Matching of a target volume per atom within a set of crystals of space group P4mm that contain oxygen

A volume per atom of 11.872 Å³, within 0.080 Å³, is sought among 9 crystals of space group P4mm that contain oxygen. For this purpose, the candidates are calculated individually with Quantum ESPRESSO at the AM05 level.

Known values of the mean atomic mass are collected for every candidate in the table below.

| candidate | mean atomic mass (u) |
|---|---|
| LiNbO3 | 29.57 |
| SnPbO3 | 74.78 |
| CsNbO3 | 54.76 |
| KNbO3 | 36.00 |
| BaTiO3 | 46.64 |
| PbZrO3 | 69.28 |
| AgNbO3 | 49.75 |
| NaNbO3 | 32.78 |
| SrTiO3 | 36.70 |

Among crystals of space group P4mm that contain oxygen, earlier results indicate that the volume per atom is mostly larger where the mean atomic mass is higher. This trend was used in selecting candidates.

A first calculation is performed for AgNbO3 and yields a volume per atom of 12.510 Å³. With the result above the target, BaTiO3 is selected next for its lower mean atomic mass of 46.64 u. This yields 12.903 Å³. The result for BaTiO3 departs from the target despite the rule of thumb. Since the mean atomic mass is evidently not all that matters, the search is continued with the remaining candidates. A crystal with a lower mean atomic mass is required because the result lies above the target. SrTiO3, with a mean atomic mass of 36.70 u, is calculated next and gives 11.901 Å³. This is within the tolerance of the target, 11.872 Å³, and this crystal is therefore identified as the one sought. The search ended after three runs.